### Tuning the Fermi velocity of TiMo2 (Fmmm) by biaxial strain in the (010) plane

The aim here is to find the biaxial strain in the (010) plane at which TiMo2 (Fmmm) has a Fermi velocity of 4.590 ×10⁵ m/s, to within 0.010 ×10⁵ m/s. The runs were done with PBEsol in Quantum ESPRESSO. Bear in mind that we can only look at 0, +0.5, +1 and +1.5 %, since those are the settings for which runs can be done here.

A first calculation at 0 % yields 4.675 ×10⁵ m/s. The first run sat at one end of the available settings and its value came out too high. That leaves only the settings on one side, so the next run uses +1 %, which gives 4.561 ×10⁵ m/s. The target lies between the results at 0 % and +1 %, so the next run is at +0.5 %, between the two. It gives 4.620 ×10⁵ m/s. The search ends without a match. Settings +0.5 % and +1 % sit next to each other and bracket the target of 4.590 ×10⁵ m/s, yet both miss it by more than the tolerance. Of the two, +1 % comes closest at 4.561 ×10⁵ m/s, and linear interpolation puts the target at roughly +0.75 %.

Each run discussed above appears in the table below, in the order it was performed.

```
strain (%)  mean Fermi velocity (×10⁵ m/s)
0                                    4.675
1                                    4.561
0.5                                  4.620
```